For Mg (hcp), the goal is a strain normal to the plane of −0.881 % within 0.200 %, and PET-OMAD-S calculations in UPET 0.3.1 are used to find the biaxial strain in the (0001) plane that achieves it. Runs were possible at -3, -1.5, +1.5 and +3 % and at no other settings, which limits the question to these points.

At −3 %, the initial run gives 1.509 %.
The value so far was too high. Because a crystal that is stretched in a plane usually gets thinner across it, the next run used −1.5 %, which gave 0.831 %.
The previous step moved toward the target without reaching it, so we continue to +3 %, which yields −1.669 %.
From the last two runs, a linear estimate puts the target at roughly +1.6 %. At +1.5 %, the closest setting available, the result is −0.837 %.
The value is therefore acceptable, and the search concludes after four runs in total.

The following table summarizes each of the runs described above, listed in the order they were made.

| strain (%) | normal strain (%) |
|---|---|
| −3 | 1.509 |
| −1.5 | 0.831 |
| 3 | −1.669 |
| 1.5 | −0.837 |